For CoNi2TeO6 (R3), we seek the biaxial strain in the (0001) plane at which the volume per atom equals 11.227 Å³ within 0.030 Å³, using PET-OMat-S calculations in UPET. For reference, the available settings are -1.5, 0, +1.5 and +3 %, and no others.

The search starts at 0 %, with a result of 10.856 Å³.

So far the result is too low, and stretching a crystal usually gives it more volume. The search therefore continues with +3 %, and the value becomes 11.230 Å³.

That is close enough to the target of 11.227 Å³, and the search stops here.